### CdFeO2 (P4/mmm): the pressure required for a given volume per atom

The question was at which pressure the volume per atom of CdFeO2 (P4/mmm) reaches 11.089 Å³, within 0.020 Å³. It was answered by calculations with PBEsol in GPAW 26.7.0. Only 0, 1.5, 3 and 4.5 GPa are available as settings for these runs.

First, a run at 0 GPa was made, giving 11.444 Å³. The run so far gave a value that is too high, and pressure lowers the volume per atom. This points towards 3 GPa, which was run next and gave 11.198 Å³. By a linear estimate through the last two runs, about 4.3 GPa would be needed. At 4.5 GPa, the nearest setting available, 11.080 Å³ was obtained. With this result the target of 11.089 Å³ is reached within the tolerance, and the search was ended after three runs.

The table below gives every run mentioned above, in the sequence in which it was carried out.

```
pressure (GPa)  volume per atom (Å³)
0                             11.444
3                             11.198
4.5                           11.080
```